## Search among crystals of the Cu3Au type that contain molybdenum for a target lattice parameter a

The aim is to identify which of 16 crystals of the Cu3Au type that contain molybdenum has a lattice parameter a of 4.3633 Å within 0.0400 Å. Candidates are calculated one after another with PBE in VASP 6.6.1.

The following table gives the known mean atomic mass of every candidate.

```json
[
  {"candidate": "MoPb3", "mean atomic mass (u)": 179},
  {"candidate": "W3Mo", "mean atomic mass (u)": 162},
  {"candidate": "Mo3Bi", "mean atomic mass (u)": 124},
  {"candidate": "Mo3H", "mean atomic mass (u)": 72},
  {"candidate": "Pr3Mo", "mean atomic mass (u)": 130},
  {"candidate": "Ga3Mo", "mean atomic mass (u)": 76},
  {"candidate": "Mo3C", "mean atomic mass (u)": 75},
  {"candidate": "Sc3Mo", "mean atomic mass (u)": 58},
  {"candidate": "Cu3Mo", "mean atomic mass (u)": 72},
  {"candidate": "MoBr3", "mean atomic mass (u)": 84},
  {"candidate": "Sr3Mo", "mean atomic mass (u)": 90},
  {"candidate": "Mo3As", "mean atomic mass (u)": 91},
  {"candidate": "MoSi3", "mean atomic mass (u)": 45},
  {"candidate": "MoSb3", "mean atomic mass (u)": 115},
  {"candidate": "MoSe3", "mean atomic mass (u)": 83},
  {"candidate": "Mo3Te", "mean atomic mass (u)": 104}
]
```

Among crystals of the Cu3Au type that contain molybdenum, earlier results show that the lattice parameter a is mostly larger where the mean atomic mass is higher. The candidates are chosen with this in mind.

As the first candidate, Sr3Mo is calculated, and its lattice parameter a comes out as 5.2165 Å.

The last result exceeds the target. A candidate with a lower mean atomic mass is therefore calculated: MoSi3 (45 u), which yields 3.8271 Å.

Drawing a straight line through the last two points, the target should sit near a mean atomic mass of 62 u. Sc3Mo is nearest among those left, with 58 u, and comes out at 4.3772 Å.

With this result inside the tolerance, the crystal is identified as the one sought, after three runs.